A search among crystals of space group Pbcm for a given volume per atom

The aim is to find, among 11 crystals of space group Pbcm, one whose volume per atom is 28.6 Å³ within 0.5 Å³. Candidates are done one at a time, with PBE in VASP. Known beforehand is the mean atomic mass of every candidate:

| candidate | mean atomic mass (u) |
|---|---|
| Ca3Mn2Ga2 | 52.79 |
| LaFeSb3 | 112.01 |
| TbHo2Cr2Ge2 | 105.43 |
| Dy3Co2Si2 | 94.51 |
| VFe2P2 | 44.92 |
| DyCrSb3 | 115.96 |
| Sm2DyCo2P2 | 91.86 |
| Y3Co2Ge2 | 75.69 |
| LaVBi3 | 163.36 |
| MnFe2Ge2 | 62.38 |
| Y3Co2Si2 | 62.96 |

Earlier results for crystals of space group Pbcm show that a higher mean atomic mass mostly goes with a larger volume per atom. This guides the choice among the candidates.

1. LaFeSb3 goes first and gives 24.7 Å³.
2. The result lies below the target. Next is DyCrSb3, with a higher mean atomic mass of 115.96 u. It gives 23.9 Å³.
3. DyCrSb3 moved the result the wrong way despite its mean atomic mass. The mean atomic mass does not decide everything. The search continues. Since the value falls short of the target, LaVBi3 is chosen next for its higher mean atomic mass of 163.36 u. Result: 28.6 Å³.

This is the crystal sought. The search took three runs.